The c-axis product of resistivity and mean free path of crystals that contain selenium and the search for a given value

Using PBE+D3(BJ) in VASP, I calculated the c-axis product of resistivity and mean free path for one candidate at a time, to find which of 8 crystals that contain selenium reaches 92.1 ×10⁻¹⁶ Ω m² within 4.0 ×10⁻¹⁶ Ω m². Earlier calculations provide the Fermi velocity for all of the candidates, which I list here.

\begin{tabular}{lrr}
\hline
candidate & structure & mean Fermi velocity (×10⁵ m/s) \\
\hline
NbSe2 & R-3m & 4.7 \\
VSe2 & R-3m & 3.3 \\
VSe2 & R3m & 2.2 \\
TaSe2 & CdI2 type & 5.7 \\
NbSe2 & R3m & 2.6 \\
PdTeSe & P3m1 & 6.3 \\
ZrTeSe & P3m1 & 4.2 \\
GeSe2 & CdI2 type & 3.3 \\
\hline
\end{tabular}

Among crystals that contain selenium, a higher Fermi velocity has mostly gone together with a smaller c-axis product of resistivity and mean free path in earlier results, and this guided the search.

I began with PdTeSe, whose c-axis product of resistivity and mean free path came out as 15.8 ×10⁻¹⁶ Ω m². To bring the value up, the next crystal needed a lower Fermi velocity. I took NbSe2 (R-3m), with 4.7 ×10⁵ m/s, and the result was 37.6 ×10⁻¹⁶ Ω m². As the value was too low, I moved to VSe2 (R-3m), whose Fermi velocity of 3.3 ×10⁵ m/s is lower. It gave 89.8 ×10⁻¹⁶ Ω m². This is the crystal sought. The search took three runs in total.